Selecting a crystal by mean nearest-neighbour distance from crystals that contain bismuth

Among 12 crystals that contain bismuth, which one reaches a mean nearest-neighbour distance of 2.166 Å within 0.030 Å? MACE-MPA-0 calculations in MACE test one candidate at a time.

The table lists the known mean atomic mass of every candidate.

```
candidate              mean atomic mass (u)
BiPO4 (Cmcm)                           50.7
CaCdBi4O12 (Pm)                        65.6
AuPtSn6Bi2 (C2)                       152.2
Co3Bi2S2 (C2/m)                        94.1
Ba2ScBiO6 (P4/mmm)                     62.5
KNb2BiO6 (Fm-3m)                       53.0
Ta2Fe2BiSb (P-4m2)                    134.1
HfCoBi (half-Heusler)                 148.8
Bi4PClO4 (C2/m)                        96.6
AlInBiP (P3m1)                         95.4
SrCa2BiP (P4/mmm)                      81.5
MgBi2O6 (Pmn2_1)                       59.8
```

Earlier results for crystals that contain bismuth show that those with a higher mean atomic mass mostly have a larger mean nearest-neighbour distance. This guides the choice among the candidates. The first candidate is Co3Bi2S2, with a mean nearest-neighbour distance of 2.317 Å. Too high, so the search moves to a lower mean atomic mass. The choice is CaCdBi4O12, with 65.6 u, which gives 2.158 Å. Its result meets the target of 2.166 Å within the tolerance, and the search among the crystals ends.